# Finding the share of Te replaced by Se that gives NaSc2AgTe4 (P4/mmm) the wanted formation energy

The aim here is to find the share of Te replaced by Se at which the formation energy of NaSc2AgTe4 (P4/mmm) reaches −0.911 eV/atom, within 0.020 eV/atom. The calculations use PBEsol in GPAW 26.7.0. Only the settings 0, 25, 50, 75 and 100 % were available for the calculations.

We start at 75 %, which gives −1.068 eV/atom. The result falls short of the target, and one run gives no direction, so the next run is at 100 %. It gives −1.183 eV/atom.

Drawing a straight line through the last two results, we expect the target at about 41 %. The nearest setting we can use is 50 %. It gives −0.980 eV/atom. The straight line through the last two points meets the target at roughly 33 %. At 25 %, the closest available setting, the result is −0.899 eV/atom. The result is within the tolerance, so the search is complete after four runs in total.